**Identifying a crystal with a specified band gap among crystals of space group Pnma**

Among 11 crystals of space group Pnma, we searched for one with a band gap of 3.67 eV to within 0.20 eV. Each candidate was calculated in turn with HSE06@PBE as implemented in GPAW. The calculations used structures that had previously been relaxed with r2SCAN.

The candidates and their known mean atomic mass are listed below.

```
candidate  mean atomic mass (u)
CaF2                         26
NaSbO3                       39
PbZrO3                       69
KBaI3                       111
BiSI                        123
Sr2Sn                        98
Ba2CdS3                      81
BaH2                         46
InCdBr3                      93
LaAsTe                      114
KNaTe                        63
```

The search is guided by a trend seen in earlier results for crystals of space group Pnma. In these, a higher mean atomic mass is mostly accompanied by a smaller band gap.

For the first candidate, InCdBr3, the band gap came out as 2.80 eV. With the result below the target, we turned to Ba2CdS3, whose mean atomic mass of 81 u is lower. It yielded 3.09 eV. The last two results define a straight line that reaches the target at a mean atomic mass of about 57 u. The nearest remaining candidate, KNaTe with 63 u, gave 2.76 eV. With KNaTe, the result moved away from the target. This shows that the mean atomic mass is not the whole story. Since the value was below the target, we chose a crystal with a lower mean atomic mass. The choice was BaH2, at 46 u, which gave 3.80 eV. It is therefore the crystal that was looked for. The search required four runs.